# Finding the biaxial strain in the (10-10) plane that sets the in-plane stress of YZnGaO4 (R3m)

The in-plane stress of YZnGaO4 (R3m) should come to 2.080 GPa, give or take 0.400 GPa. We vary the biaxial strain in the (10-10) plane and compute the in-plane stress with PBE in CP2K 2026.2. Calculations exist for -1.6, -0.8, +0.8 and +1.6 % and for no other settings.

We start at −0.8 %. The result is −1.730 GPa. Because more stretching needs more tensile stress, a result that is too low calls for a move toward +0.8 %. That run gives 1.802 GPa. This lies within the tolerance of the target. The search took two runs.